**Step by step: matching a target electron affinity among sheets that contain tin**

We have 10 sheets that contain tin, and we want to find one with an electron affinity of 1.779 eV, within 0.070 eV. The electron affinity is calculated with LAK in VASP, one candidate at a time. Before these calculations, the crystal structures had been relaxed with PBEsol.

For each candidate, the band gap is already known from earlier calculations. The table that follows lists them.

```
candidate   band gap (eV)
ZrTiSn2Se8           0.85
SnPHO3               4.43
GeSnS4               1.59
GeSnSe4              0.72
PtSnSe2S2            1.14
SnPHSe3              1.68
ZrSnS4               0.90
HfSnN2Cl2            2.21
PtSnTeSeS2           0.58
SnPHS3               2.48
```

Let us use what is already known about sheets that contain tin. For these crystals, earlier results show that a larger band gap mostly comes with a smaller electron affinity, and this helps us decide which candidate to try. To begin, we calculate ZrTiSn2Se8 and obtain an electron affinity of 5.327 eV. The result is above the target. Moving to a larger band gap leads to SnPHO3, whose band gap is 4.43 eV. The calculation gives 1.776 eV. Because this result is within the tolerance, this crystal is the one we were looking for.